The aim is to find, among 9 crystals of four elements, a crystal with an effective electron mass of 0.50 mₑ, allowing 0.02 mₑ. Calculations with r2SCAN in VASP 6.6.1 are done for one candidate after another. Earlier calculations provide the band gap for all of the candidates, summarised in the table that follows.

```
candidate,band gap (eV)
Sc2TiPbO6 (R32),1.7
CaMgAsBr (Pmm2),1.5
Si2Ge3SnC6 (Cm),1.4
Y3Sc2BN6 (P2/m),0.7
ZnHgPbS3 (C2),0.8
MgCdSnO3 (Pmm2),0.8
AgHgAsS3 (Cc),1.5
LaYSc2O6 (P4/mmm),3.0
Th2BrN2Cl (P4mm),2.9
```

For crystals of four elements, earlier results indicate that the effective electron mass is mostly larger where the band gap is larger. This relation helps in choosing which candidate to try.

The search starts with Sc2TiPbO6, whose effective electron mass is found to be 1.81 mₑ. This is too high, so a crystal with a smaller band gap is chosen next: Y3Sc2BN6, with a band gap of 0.7 eV. It gives 0.30 mₑ. That falls short of the target, which points to a larger band gap. The next candidate is ZnHgPbS3 (0.8 eV), and it yields 0.49 mₑ. That crystal meets the target within the tolerance, so the search concludes here, having taken three runs.